# Selecting a crystal by surface energy from films with (10-10) faces

A surface energy of 2.512 J/m², within 0.080 J/m², is the target for a search among 13 films with (10-10) faces. The calculations use PET-OMat-S in UPET, one candidate after another.

From earlier calculations, the candidates have the following values of mean nearest-neighbour distance:

| candidate | crystal structure | film | mean nearest-neighbour distance (Å) |
|---|---|---|---|
| CoCu(10-10) | NiAs type | 4.3 Å | 2.3757 |
| MnSb(10-10) | NiAs type | 10.6 Å | 2.7041 |
| SrCu4As2(10-10) | R-3m | 3.6 Å | 2.4733 |
| Ni(10-10) | hcp | 16.9 Å | 2.4501 |
| HfTiC2(10-10) | R-3m | 3.7 Å | 2.0911 |
| Al2Cu(10-10) | P-3m1 | 14.7 Å | 2.5086 |
| Zr3C2N(10-10) | P6_322 | 14.6 Å | 2.2577 |
| ZnO(10-10) | wurtzite | 5.7 Å | 1.8979 |
| Ta2C(10-10) | CdI2 type | 10.8 Å | 2.1587 |
| Mn2P(10-10) | P-62m | 15.6 Å | 2.3168 |
| NbS(10-10) | NiAs type | 8.5 Å | 2.4676 |
| NiCu3Pt2(10-10) | P-3m1 | 7.0 Å | 2.5142 |
| KBiS2(10-10) | R-3m | 6.0 Å | 2.7523 |

The search is guided by a trend seen in earlier results for films with (10-10) faces: where the mean nearest-neighbour distance is larger, the surface energy is mostly lower.

1. Starting with MnSb(10-10), the result is 0.777 J/m².
2. To raise the result, a crystal with a smaller mean nearest-neighbour distance is taken: Ta2C(10-10) (2.1587 Å). Its result is 3.234 J/m².
3. A straight line through the last two results puts the target at a mean nearest-neighbour distance of about 2.3190 Å. Of the crystals left, Mn2P(10-10) comes nearest (2.3168 Å) and gives 1.959 J/m².
4. A straight line through the two latest results gives about 2.2482 Å for the mean nearest-neighbour distance. The nearest candidate left, Zr3C2N(10-10) at 2.2577 Å, gives 2.292 J/m².

No untried candidate has a mean nearest-neighbour distance between 2.1587 Å and 2.2577 Å, the range in which the results and the search rule place the wanted crystal. The search therefore stops without a find. Of the crystals computed, Zr3C2N(10-10) came closest, at 2.292 J/m².